**On the biaxial strain in its plane required for a given band gap of WMoSe4 (single layer)**

The question considered here is which biaxial strain in its plane gives WMoSe4 (single layer) a band gap of 1.06 eV, to within 0.02 eV. It is answered with LDA calculations carried out in GPAW. The set of settings at which calculations were possible is limited to 0, +1.5, +3 and +4.5 %.

At 0 %, the initial run yields 1.55 eV.

A value that is too high at an extreme setting leaves only one direction open. Accordingly, +1.5 % was examined next, and it gave 1.47 eV.

The direction was correct but the step too small. A further run at +3 % yields 1.34 eV.

The change was in the right direction but insufficient. Continuing in the same direction, a calculation at +4.5 % gives 1.07 eV.

Since this agrees with the target of 1.06 eV to within the tolerance, the search concludes after four runs.